Calculations with GFN1-xTB in tblite 0.8.0 were used to find the biaxial strain in the (001) plane that brings the volume per atom of BP (zinc blende) to 12.051 Å³ within 0.030 Å³. Calculations are available only at 0, +0.8, +1.6 and +2.4 %.

Starting at 0 %, the calculation gives 11.968 Å³. The value obtained so far is too low, and stretching a crystal usually gives it more volume. The search therefore moved to +0.8 %, where the result is 12.101 Å³. The results at the neighbouring settings 0 % and +0.8 % enclose the target of 12.051 Å³, and both miss it by more than the tolerance. The closest value, 12.101 Å³, belongs to +0.8 %. Linear interpolation places the target near +0.50 %.